Sought is the crystal among 9 crystals that contain germanium with a mean nearest-neighbour distance of 2.586 Å, within 0.020 Å. The mean nearest-neighbour distance is calculated one candidate at a time with LDA in GPAW 26.7.0.

For each candidate, the known mean atomic mass is given in the following table.

```json
[
  {"candidate": "Pt2SiGe", "structure": "Pmn2_1", "mean atomic mass (u)": 122.7},
  {"candidate": "Ge3N4", "structure": "P6_3/m", "mean atomic mass (u)": 39.1},
  {"candidate": "Ge3Sn", "structure": "P-4m2", "mean atomic mass (u)": 84.1},
  {"candidate": "ZnPtGe2", "structure": "P-3m1", "mean atomic mass (u)": 101.4},
  {"candidate": "Si2Ge", "structure": "P3m1", "mean atomic mass (u)": 42.9},
  {"candidate": "TaGe", "structure": "P6_3/mmc", "mean atomic mass (u)": 126.8},
  {"candidate": "GeSn2Te3", "structure": "P-3m1", "mean atomic mass (u)": 115.5},
  {"candidate": "TiVGe2", "structure": "P-6m2", "mean atomic mass (u)": 61.0},
  {"candidate": "Sr2HfGeO6", "structure": "Fm-3m", "mean atomic mass (u)": 52.2}
]
```

The choice is guided by a trend seen in earlier results for crystals that contain germanium: the mean atomic mass and the mean nearest-neighbour distance mostly rise together.

GeSn2Te3 is calculated first, giving 3.025 Å. Since the value is too high, TiVGe2 is calculated next for its lower mean atomic mass of 61.0 u. The result is 2.589 Å. With two runs made in total, this crystal is identified as the one sought.